The aim was to find the share of Si replaced by Pb at which the density of Si2GeSn (Pmm2) reached 7.292 g/cm³, within 0.100 g/cm³. This was done with PET-OMAD-S calculations in UPET. Runs could be performed only at 0, 25, 50, 75 and 100 %.

The first value obtained, at 50 %, was 6.087 g/cm³.

Too low a value had been obtained, and with only one run the direction was unclear. At 0 %, the second run gave 4.304 g/cm³.

Drawing a straight line through the last two results placed the target near 84 %. The closest setting available was 75 %, and it gave 6.744 g/cm³.

A straight line through the last two runs reached the target at about 92 %. The nearest available setting was 100 %, which gave 7.245 g/cm³.

Since this fell within the tolerance, the search stopped after four runs.